Question: which pressure brings the lattice parameter a of AlInO3 (cubic perovskite) to 3.659 Å, within 0.004 Å? Method: MACE-MPA-0 in MACE 0.3.16. The choice of setting is limited to 0, 3, 6 and 9 GPa.

The first run, at 6 GPa, gives 3.684 Å. So far the result is too high. Since pressure usually shortens the lattice parameters, the search moves to 9 GPa. The value there is 3.661 Å. The search ends here, after two runs. The result is within the tolerance.